### Finding the pressure that gives Al2In2S3O3 (R3) a chosen lattice parameter c

For Al2In2S3O3 (R3), we look for the pressure that gives a lattice parameter c of 14.418 Å within 0.060 Å. The lattice parameter c is calculated with MACE-MPA-0, using MACE. The available settings are 0, 5, 10 and 15 GPa. Values between them cannot be run.

We start at 15 GPa. The result is 14.126 Å. At this point the result is too low. It is known that pressure usually shortens the lattice parameters. Applying this, the next setting is 5 GPa, and the run gives 14.879 Å. The linear estimate from the last two runs is about 11.1 GPa. At 10 GPa, the nearest available setting, the result is 14.456 Å. This meets the target: at 10 GPa, the result is 14.456 Å.